Using PBEsol in VASP, the volume per atom was calculated for one candidate at a time, to find which of 14 crystals that contain cobalt reaches 10.9 Å³, within 0.3 Å³.

The candidates are listed below together with their mean atomic mass, which was already available.

```
candidate         structure  mean atomic mass (u)
CoCu                   Imma                  61.2
CoNi2Cu2Rh             P3m1                  67.7
LaZnCo2Ni2             Ama2                  73.3
CoNiPd2Si2Ge2            Pm                  66.5
MnCoW2O8                 P2                  50.8
Y2MnCoPb2             P-4m2                 117.7
CoPdSi                   Pm                  64.5
TaCo6W               P4/mmm                  89.8
Co2AgPd2Si5            P4mm                  57.9
TiTaCo2Si2           Pmn2_1                  67.1
NbCo6W                P-6m2                  78.8
MnInCo         half-Heusler                  76.2
CoAgPtRu               Pmmm                 115.7
Hf2CoNi3Si4            C222                  70.4
```

Within crystals that contain cobalt, the mean atomic mass and the volume per atom have mostly risen together in earlier results: a higher mean atomic mass, a larger volume per atom. That helps decide where to look. A first calculation for CoNiPd2Si2Ge2 yields a volume per atom of 13.8 Å³. Above the target, so the search turns to a lower mean atomic mass. For MnCoW2O8, with a mean atomic mass of 50.8 u, the result is 10.8 Å³. This crystal meets the target of 10.9 Å³ and is the one we wanted. The search took two runs.